Which biaxial strain in the (010) plane gives the wanted minimum direct gap for ScHS2 (Cmc2_1)

I looked for the biaxial strain in the (010) plane at which ScHS2 (Cmc2_1) has a minimum direct gap of 1.72 eV, within 0.01 eV. The runs used PBE+D3(BJ) in VASP 6.6.1. Keep in mind that the settings are limited to 0, +0.5, +1 and +1.5 %.

At 0 %, the result was 1.64 eV. The first run used a setting at one end of the range, and its value was too low. So only settings on one side are left. Next I tried +0.5 %. It gives 1.68 eV. From the last two runs, a linear estimate gives roughly +1.00 %. So I ran +1 %, the nearest setting. That gave 1.72 eV. This lies within the tolerance of the target. The search took three runs.